Target for this search: a minimum direct gap of 7.448 eV, within 0.200 eV, among 13 crystals of three elements. The candidates are calculated one by one with PBE+D3(BJ) in GPAW. Prior to these calculations, all structures had been relaxed using r2SCAN.

For all candidates, the mean atomic mass is available in advance. The values are as follows.

```
candidate  structure  mean atomic mass (u)
AgGaS2         I-42d                 60.43
ZnSiO3            Cm                 28.29
MgHgSe2       P6_3mc                 95.71
BiPSe4          Cmcm                 92.64
Cd5HgS6           Cm                 79.58
KAgBr2         P-3m1                 76.69
ZnBe2F6         C222                 21.93
BPO4          P3_121                 17.63
MgCdSe2          R3m                 73.66
K2SnCl6       P4/mnc                 45.51
Na4SeS        P4/mmm                 33.83
CuBiF4          R-3m                 58.09
Si2GeO6         C222                 24.98
```

Previous results for crystals of three elements point to an opposing tendency, namely that a higher mean atomic mass mostly accompanies a smaller minimum direct gap. This informs the choice.

For ZnSiO3, the first candidate, the calculation gave 0.873 eV. Too low. Following the rule of thumb, BPO4 was chosen next for its lower mean atomic mass of 17.63 u, and it gave 7.581 eV. The result matches the target of 7.448 eV, so this is the crystal that was looked for. The search took two runs.